At what biaxial strain in the (001) plane does the mean nearest-neighbour distance of Cd4Te2SeS (Pm) reach 2.635 Å, within 0.002 Å? Calculations with PBEsol in VASP answer this. The choice of setting is limited to -2.4, -1.2, 0, +1.2 and +2.4 %.

The first setting tried is 0 %. It yields 2.628 Å. So far the result is too low. We know that stretching a crystal usually moves its atoms apart. That points to +1.2 %, which gives 2.636 Å. The target is 2.635 Å, and this result lies within the tolerance. We stop here.